Finding the biaxial strain in the (0001) plane that gives Hg2SeS (P3m1) the wanted mean nearest-neighbour distance

This page tracks a search: what biaxial strain in the (0001) plane brings the mean nearest-neighbour distance of Hg2SeS (P3m1) to 2.6442 Å, to within 0.0020 Å? The calculations use SevenNet-0 in SevenNet 0.13.0. The workflow accepts only 0, +1, +2 and +3 % as settings, so the answer has to come from this list.

We begin with 0 %, which gives 2.6307 Å.

With the value too low, we turn to +1 %, because stretching a crystal usually moves its atoms apart. This run gives 2.6399 Å.

The last step goes the right way but not far enough, so we continue to +2 %. It gives 2.6487 Å.

Between +1 % and +2 % there is no further setting to try, and neither result falls within the tolerance of the target. The best we have is +1 %, which gives 2.6399 Å. Interpolating linearly, 2.6442 Å would lie at about +1.5 %.